### Searching crystals that contain silicon for a target linear thermal expansion coefficient at 300 K

Among 8 crystals that contain silicon, we are looking for a linear thermal expansion coefficient at 300 K of 13 ×10⁻⁶/K, within 1 ×10⁻⁶/K, calculating one candidate after another with LDA in Quantum ESPRESSO 7.5. The table below collects the shear modulus of each candidate, taken from earlier calculations.

| candidate | structure | shear modulus (GPa) |
|---|---|---|
| LiAlSi | half-Heusler | 56 |
| CoSi2 | fluorite | 77 |
| Si3C5 | P-43m | 227 |
| FeSi | CsCl type | 131 |
| Li2Al2SiGe | P-4m2 | 55 |
| ZrSiO4 | I4_1/amd | 107 |
| MnSi | CsCl type | 128 |
| Mg2Si | antifluorite | 49 |

For crystals that contain silicon, past results suggest that a smaller linear thermal expansion coefficient at 300 K usually comes with a higher shear modulus. We pick candidates with that in mind. First up is LiAlSi, with a linear thermal expansion coefficient at 300 K of 11 ×10⁻⁶/K. Since we fell short, the next candidate is Mg2Si, whose shear modulus is lower at 49 GPa. It comes out at 14 ×10⁻⁶/K. So this is the crystal we were looking for, and the search ends after two runs.